## A target formation energy among crystals that contain barium

Which of 11 crystals that contain barium has a formation energy of −2.11 eV/atom, within 0.09 eV/atom? We calculate the formation energy for one candidate at a time with PBEsol in VASP. The table below summarizes what earlier calculations give for the volume per atom of each candidate.

| candidate | structure | volume per atom (Å³) |
|---|---|---|
| BaCuSF | P4/nmm | 18.2 |
| BaFe2SbP | I4mm | 19.9 |
| BaSrV2O6 | Fm-3m | 11.6 |
| BaSr3Zr2O8 | Amm2 | 15.6 |
| Ba3CdSn4O12 | Pmm2 | 13.8 |
| BaLiBi | P-6m2 | 32.6 |
| BaCaSn2O6 | Fm-3m | 13.5 |
| BaSrZrSnO6 | P4/nmm | 14.1 |
| RbBaInP2 | P-4m2 | 39.0 |
| BaHfSe2 | R3m | 33.8 |
| BaGa2Si2O8 | P-3 | 15.2 |

For crystals that contain barium, a larger volume per atom has mostly gone along with a higher formation energy in earlier results. That trend guides which candidate to try.

The search opens with BaSrV2O6, and its formation energy is −2.84 eV/atom.

Too low, so a larger volume per atom is called for. The next choice is BaCuSF, at 18.2 Å³, and it yields −2.11 eV/atom.

That settles it: this is the crystal the search set out to find.